# Searching crystals that contain arsenic for a given shear modulus

A crystal is sought among 12 crystals that contain arsenic whose shear modulus lies within 2.00 GPa of 26.41 GPa. The candidates are calculated in turn with PET-OMAD-S, run in UPET 0.3.1.

The volume per atom of each candidate is known from earlier calculations and is listed below.

| candidate | volume per atom (Å³) |
|---|---|
| HfMoAsC (P3m1) | 14.084 |
| Pt2AsN3 (P2_1) | 11.709 |
| ZnSnAsP (Cc) | 23.593 |
| Mg2Sn2As3 (R3m) | 22.856 |
| Al2AsP (R-3m) | 16.953 |
| Al4As3P (P-43m) | 22.250 |
| ZrHf3As3C (Amm2) | 17.620 |
| GaIn3As4 (P-4m2) | 26.833 |
| AlIn3SbAs3 (Pmm2) | 28.347 |
| K4Ag2AsP (C2/m) | 28.077 |
| Ga3In2As3N2 (Imm2) | 19.409 |
| In3AgAs2Se2 (P-4m2) | 27.808 |

For crystals that contain arsenic, earlier results suggest that a larger volume per atom usually comes with a lower shear modulus, so the choice follows that trend.

1. We start with K4Ag2AsP, which gives 12.75 GPa.
2. This is too low, so a crystal with a smaller volume per atom is taken next: GaIn3As4, with 26.833 Å³. It gives 25.61 GPa.

This crystal is the one sought, and the search ends.